## Selecting from crystals of space group P-6m2 that contain carbon on the basis of volume per atom

The aim is to identify, from 11 crystals of space group P-6m2 that contain carbon, a crystal whose volume per atom equals 10.0 Å³ with a tolerance of 0.2 Å³. Candidates are calculated one after another with PBE in the unnamed code.

Each candidate is listed below together with its mean atomic mass, which is known beforehand.

| candidate | mean atomic mass (u) |
|---|---|
| SiHC | 13.70 |
| Si3C2 | 21.66 |
| NbCrC3 | 36.19 |
| B3C2 | 11.29 |
| Hf5C3 | 116.06 |
| TiC | 29.94 |
| Si2C | 22.73 |
| NbRu3C | 81.63 |
| C | 12.01 |
| Nb3C2 | 60.55 |
| WC | 97.93 |

Earlier results for crystals of space group P-6m2 that contain carbon indicate that those with a higher mean atomic mass mostly also have a larger volume per atom, and this trend guides the choice of candidates. The first candidate, C, gives a volume per atom of 5.7 Å³. Since the result lies below the target, the next candidate should have a higher mean atomic mass. The choice is Nb3C2 (60.55 u), giving 13.3 Å³. From a linear estimate through the last two points, the target should lie at a mean atomic mass of approximately 39.47 u. We therefore calculate NbCrC3 (36.19 u), the nearest remaining candidate, obtaining 9.9 Å³. The target is reproduced within the tolerance, and this crystal is accordingly selected.